Calculations with EAM in LAMMPS serve to establish the biaxial strain in the (100) plane at which Al2Ni (C2/m) attains a volume per atom of 13.591 Å³, within 0.030 Å³. The available runs are restricted to the settings -1.5, -0.75, 0, +0.75 and +1.5 %.

At 0 %, the first run yields 13.344 Å³. It is known that stretching a crystal usually gives it more volume. With the present value too low, the appropriate next setting is +0.75 %, and it gives 13.476 Å³. Drawing a straight line through the two most recent results gives about +1.40 % for the target. The run at +1.5 %, the nearest available setting, gives 13.608 Å³. With this result the target of 13.591 Å³ is met within the tolerance, and the search ends.